The aim was to find which of 9 crystals of space group Pmmm has a density of 13.016 g/cm³, within 0.300 g/cm³. Candidates were calculated one after another using PET-MAD-S 1.6 in UPET. The mean atomic mass of each candidate is already known and is listed below.

```
candidate	mean atomic mass (u)
Ti2SiGe	49.11
CaZn2BiP	82.16
Ta3MoC4	85.86
Zn2PdPt	108.06
Sc3GaN4	32.58
TiGeO4	30.75
HfNbSiGe	93.03
Ta2SiGe	115.65
Zr2TiVSi4	49.20
```

Among crystals of space group Pmmm, a higher mean atomic mass mostly goes with a higher density, according to earlier results. We use this to guide the search.

The first calculation, for TiGeO4, gave 5.169 g/cm³. Since the value was below the target, we chose a crystal with a higher mean atomic mass. The choice was Zn2PdPt, at 108.06 u, which gave 12.776 g/cm³. It is therefore the crystal that was looked for. The search required two runs.